The task is to find, among 16 crystals that contain silicon, a crystal with an extinction coefficient at 589 nm of 3.9 give or take 0.1. We work through the candidates one by one, using r2SCAN in VASP 6.6.1.

The table below gives the band gap for each candidate, taken from earlier calculations.

\begin{tabular}{lr}
\hline
candidate & band gap (eV) \\
\hline
Fe4Co2SiGe (Pmn2\_1) & 0.00 \\
MgSiAs2 (I-42d) & 1.52 \\
Sr2SiGeO6 (Pmma) & 1.70 \\
MgCuAgSiSe4 (I-4) & 1.14 \\
SiN2 (Pa-3) & 5.76 \\
Nb5Si3 (P6\_3/mcm) & 0.00 \\
CdSiP2 (P-4m2) & 0.74 \\
CuSiBiS (R3m) & 0.34 \\
Ca2Ag3AuSi2S8 (P2) & 1.52 \\
FeRuSi4 (P4/mmm) & 0.00 \\
SiC (zinc blende) & 1.72 \\
CaAg2SiS4 (I222) & 0.91 \\
Cd2Si (antifluorite) & 0.00 \\
CdCu2SiTe4 (I-42m) & 0.74 \\
ZnSiO3 (R3c) & 4.53 \\
CuSiPS (R3m) & 0.36 \\
\hline
\end{tabular}

Earlier results for crystals that contain silicon show that those with a larger band gap mostly have a lower extinction coefficient at 589 nm. We use this to guide the choice among the candidates.

1. Starting with CdCu2SiTe4, we find an extinction coefficient at 589 nm of 0.9.
2. That is too low, so next we take a crystal with a smaller band gap: Fe4Co2SiGe, whose band gap is 0.00 eV. It gives 3.9.

This crystal matches the target of 3.9, so the search ends after two runs.